**Finding the strain along [0001] under uniaxial stress that gives MgCdS2 (P3m1) a chosen mean nearest-neighbour distance**

At which strain along [0001] under uniaxial stress does the mean nearest-neighbour distance of MgCdS2 (P3m1) reach 2.4427 Å within 0.0008 Å? Determined by calculations with PET-OMAD-S+D3(BJ) in UPET. Runs are possible only at -1.5, 0, +1.5 and +3 %.

Run 1 at -1.5 %: 2.4390 Å. +1.5 % comes next, because the value is too low and stretching a crystal usually moves its atoms apart. It yields 2.4489 Å. By a straight line through the last two runs, the target lies at about -0.4 %. Run at 0 %, the nearest available: 2.4432 Å. That matches 2.4427 Å within tolerance, and the search stops here, after three runs.